Crystals that contain sodium screened by transverse speed of sound

Task: among 13 crystals that contain sodium, find one whose transverse speed of sound is 1.818 km/s, within 0.070 km/s. The transverse speed of sound comes from PET-OMat-S calculations in UPET, done one at a time.

The mean atomic mass of every candidate is known beforehand:

```
candidate,mean atomic mass (u)
K2NaAlAsP (Ima2),39
NaAsSe2 (R-3m),64
NaLiHfWO6 (R3),49
Na3InCo2O6 (C2/m),33
NaLiGa8 (C2/m),59
NaLaSn2S6 (P4/mmm),59
Na4HgSb2 (R-3m),77
NaTiNCl (R3m),30
Na3Bi (P6_3/mmc),69
Na2Cu2WO6 (C2/m),41
NaAg2PS4 (I-42m),50
NaPdSi2 (Cmcm),46
K4NaAgCl6 (Cmmm),42
```

The search relies on a trend seen in earlier results for crystals that contain sodium. Those with a higher mean atomic mass mostly have a lower transverse speed of sound.

The first calculation, for NaAsSe2, gives 2.292 km/s. That is too high, so the next candidate has a higher mean atomic mass: Na4HgSb2, with 77 u. It gives 1.455 km/s. A straight line through the last two results reaches the target at a mean atomic mass near 71 u. Next is Na3Bi, closest at 69 u, which gives 1.630 km/s. The search ends without a match. Based on the results so far and the rule that guided the search, the wanted crystal should have a mean atomic mass between 64 u and 69 u. None of the untried candidates falls in that range. The closest result was that of Na3Bi, at 1.630 km/s.